### Films with (010) faces: screening by electron affinity

Target: an electron affinity of 3.076 eV (within 0.060 eV) among 8 films with (010) faces. Candidates are calculated one at a time with PBEsol using VASP. Structures used here come from an earlier relaxation with r2SCAN. The following values of band gap come from earlier calculations on the candidates.

| candidate | crystal structure | film | band gap (eV) |
|---|---|---|---|
| Pb5Se2S3(010) | Immm | 6.1 Å | 1.417 |
| HfTiS4(010) | Pc | 18.6 Å | 0.649 |
| CaCl2(010) | Pnnm | 13.0 Å | 5.259 |
| Al6SbAs3P2(010) | Cm | 18.2 Å | 1.267 |
| B4PN3(010) | Cm | 6.8 Å | 1.119 |
| Al2GaAs3(010) | Imm2 | 12.2 Å | 0.974 |
| Sc2InN3(010) | Immm | 9.2 Å | 1.133 |
| AlBN2(010) | Pmc2_1 | 15.1 Å | 2.174 |

Among films with (010) faces, a larger band gap has mostly gone with a smaller electron affinity in earlier results. The choice of the next candidate relies on this, within films with (010) faces only.

First candidate: Al2GaAs3(010), giving 4.196 eV. The next candidate, AlBN2(010), has a larger band gap of 2.174 eV and gives 3.132 eV. This matches the target of 3.076 eV within the tolerance, so the crystal is the one looked for.